Which of 14 crystals of space group Pm has a Debye temperature of 534.35 K, within 20.00 K? We calculate the Debye temperature one candidate at a time with PBEsol in the unnamed plane-wave code.

Here are the candidates together with their known mean atomic mass.

| candidate | mean atomic mass (u) |
|---|---|
| YAl2GaN4 | 33.6 |
| In4SeS3 | 79.3 |
| CsKAg4IBrCl4 | 79.3 |
| AlGaInB5N8 | 23.6 |
| Ge2SnN4 | 45.7 |
| LaScBr4Cl2 | 71.8 |
| Al4SeS3 | 35.4 |
| In4Se3S | 91.0 |
| ZrHfTi2Si4 | 59.7 |
| HfTi2WSi4 | 71.3 |
| HfSi2GeO8 | 36.3 |
| AlGaAsP | 50.7 |
| TaNbV2O10 | 38.3 |
| Ga4SeS3 | 56.8 |

Earlier results for crystals of space group Pm show that those with a higher mean atomic mass mostly have a lower Debye temperature. We use this to guide the choice.

For AlGaAsP, the first candidate, we obtain 403.34 K. The value falls short, so we look for a lower mean atomic mass. Al4SeS3 has 35.4 u and gives 285.01 K. This time the rule of thumb fails: Al4SeS3 takes us further from the target, which shows that the mean atomic mass alone does not decide the outcome. We continue. With the result below the target, the next choice is AlGaInB5N8, which has a lower mean atomic mass of 23.6 u. Its result is 801.23 K. A straight line through the last two results puts the target at a mean atomic mass of about 29.7 u. Of the crystals left, YAl2GaN4 comes nearest, at 33.6 u, and gives 543.88 K. This crystal is the one we were looking for, and the search stops here.